Here is the search for a minimum direct gap of 1.63 eV, within 0.06 eV, among 12 crystals that contain arsenic. The minimum direct gap was calculated for one candidate at a time, with PBE in GPAW 26.7.0. I should mention that the crystal structures were relaxed beforehand with PBEsol, not with the method used here. The table below lists each candidate together with its mean atomic mass, known beforehand.

| candidate | mean atomic mass (u) |
|---|---|
| Al4Sb3As (P-43m) | 68.52 |
| Sb2As2Te3S3 (Cm) | 87.23 |
| Al3Ga2As2P3 (Cm) | 46.32 |
| Al3Ga2InAs6 (Cm) | 65.40 |
| Al5InAs3P3 (P1) | 47.28 |
| MgBe2As2 (P-3m1) | 38.43 |
| Al2BAs3 (P3m1) | 48.26 |
| Al5GaAs2N4 (P31m) | 34.21 |
| Ga4SbAsP2 (I-4) | 67.19 |
| KCdAs (P4/nmm) | 75.48 |
| In5As2P3 (Imm2) | 81.69 |
| GaIn3AsP3 (Pmm2) | 72.75 |

Past results for crystals that contain arsenic show the mean atomic mass and minimum direct gap moving in opposite directions for the most part, with a higher mean atomic mass generally meaning a smaller minimum direct gap. That shaped the order of the search. The search began with Al3Ga2InAs6, giving 0.90 eV. Since the result is below the target, I picked Al3Ga2As2P3, whose mean atomic mass is lower, at 46.32 u. It came out at 1.77 eV. Going by a straight line through the last two results, the target should lie at a mean atomic mass near 49.39 u. I chose Al2BAs3 (48.26 u), the closest of those not yet tried, and got 0.45 eV. The value falls short, which calls for a lower mean atomic mass. Al5InAs3P3, with 47.28 u, gave 1.60 eV. This crystal fits the target, so no further candidates needed checking.